Among 8 crystals that contain indium, we are looking for a band gap of 1.4 eV, within 0.1 eV, calculating one candidate after another with PBE+D3 in VASP. All geometries come from an earlier relaxation with PBEsol.

Each candidate's mean atomic mass is known in advance, and the list is below.

| candidate | structure | mean atomic mass (u) |
|---|---|---|
| AlIn3AsP3 | Amm2 | 67.4 |
| GaInP2 | P3m1 | 61.6 |
| InCd | P4/nmm | 113.6 |
| Al2In2AsP3 | Amm2 | 56.4 |
| In4AsP3 | Amm2 | 78.4 |
| GaInAs2 | P-4m2 | 83.6 |
| In2BiF | P4/nmm | 114.4 |
| GaIn2Sb3 | Imm2 | 110.8 |

Previous calculations on crystals that contain indium show a pattern: where the mean atomic mass is higher, the band gap is mostly smaller. This steers our choice.

The first candidate is AlIn3AsP3, and it gives 0.8 eV.

Too low. Going to a lower mean atomic mass, we tried Al2In2AsP3 (56.4 u) and got 1.4 eV.

That matches the target of 1.4 eV, so this crystal is our answer and the search is done.